The question is which biaxial strain in the (001) plane brings the band gap of Zn4TeS3 (Cm) to 0.685 eV, within 0.007 eV. Calculations with PBEsol in VASP answer it. The available settings are -3, -2, -1 and 0 %. No others can be run.

Starting at 0 % yields 0.832 eV. The first setting lay at the edge of the range. The resulting value was too high. The search could only continue in one direction. It continued with -2 %. The value there is 0.746 eV. A straight line through the last two runs reaches the target near -3.4 %. The nearest available setting is -3 %. It gives 0.687 eV. This is within the tolerance. The search ends.